Tuning the volume per atom of Fe2NiRh (P4/mmm) by strain along [001] under uniaxial stress

The question for Fe2NiRh (P4/mmm) is which strain along [001] under uniaxial stress puts its volume per atom at 12.520 Å³, allowing 0.005 Å³ either way. We find out with PBE calculations in VASP. The settings available for the runs were -1.5, -0.75, 0, +0.75 and +1.5 %, and no others.

We start at 0 %, which gives 12.550 Å³. The value so far is too high. Since stretching a crystal usually gives it more volume, the next setting should lie on the side that corrects this, so we try -0.75 %, which gives 12.522 Å³. That is close enough to the target of 12.520 Å³, and the search stops after two runs.